We sought the biaxial strain in the (001) plane at which the mean nearest-neighbour distance of FeP (Pnma) reaches 2.227 Å within 0.002 Å, using PBEsol calculations in the unnamed plane-wave code. Calculations are available only at the following settings: 0, +1.5, +3 and +4.5 %.

At 0 %, the calculation gives 2.204 Å. Because stretching a crystal usually moves its atoms apart, a value that is too low indicates on which side the target lies. The next run was therefore made at +3 % and yielded 2.222 Å. A straight line through the last two runs reaches the target at about +3.8 %. The nearest available setting, +4.5 %, gives 2.230 Å. The search ends without a setting that meets the tolerance. The target of 2.227 Å falls between the results obtained at +3 % and +4.5 %, which are adjacent among the available settings. The nearest value, 2.230 Å, belongs to +4.5 %. A straight line between the two results would reach the target at about +3.9 %.